The biaxial strain in the (001) plane is sought at which NaSrTa2O6 (Cmmm) has a density of 7.41 g/cm³ within 0.02 g/cm³. Each run is a PBEsol calculation in SIESTA. The choice of setting is restricted to -2, -1, 0 and +1 %.

The search begins at 0 %, giving 7.53 g/cm³. The current value is too high. It is known that stretching a crystal usually lowers its density, so the search moves to +1 % and obtains 7.42 g/cm³. The result is within the tolerance, so the search stops here, after two runs.